Finding the biaxial strain in the (001) plane that gives TaNbO5 (Pmn2_1) a chosen density

We look for the biaxial strain in the (001) plane at which the density of TaNbO5 (Pmn2_1) reaches 5.85 g/cm³, within 0.01 g/cm³, using PBE in Quantum ESPRESSO. Runs can only be done at 0, +0.8, +1.6 and +2.4 %.

First, at 0 %: 5.90 g/cm³.

It is known that stretching a crystal usually lowers its density. As the current value is too high, the search moves to +0.8 % and obtains 5.85 g/cm³. This lies within the tolerance of the target, so the search ends after two runs.